# Target net spin moment per atom for MnNi2 (I4/mmm): search over the thickness of a film with (110) faces

For MnNi2 (I4/mmm), the thickness of a film with (110) faces is to be found at which the net spin moment per atom comes to 1.667 μB, with a tolerance of 0.007 μB. The runs are done with PBE in Quantum ESPRESSO. No settings other than 3.7, 5.6, 7.5 and 9.3 Å are accessible for the runs.

The search is started at 7.5 Å, where 1.624 μB results.
Too low a value is found, but one run does not show the direction. A second run at 9.3 Å gives 1.609 μB.
The search is turned around to 5.6 Å, on the other side. This gives 1.662 μB.
The result lies close enough to the target, and no further runs are needed. In total, three runs were made.

The runs are summarised below in the order in which they were made.

| thickness (Å) | net moment per atom (μB) |
|---|---|
| 7.5 | 1.624 |
| 9.3 | 1.609 |
| 5.6 | 1.662 |